At what pressure does the lattice parameter a of Fe3Co3Ni2 (Pmmm) come to 3.432 Å, within 0.001 Å? Calculations with PBEsol in VASP 6.6.1 answer this. Results are available solely for 0, 2, 4 and 6 GPa.

The first run, at 0 GPa, gives 3.441 Å.

The value so far is too high. Since pressure usually shortens the lattice parameters, the next run uses 2 GPa, which gives 3.432 Å. The result matches the target of 3.432 Å within the tolerance, so the search ends after two runs.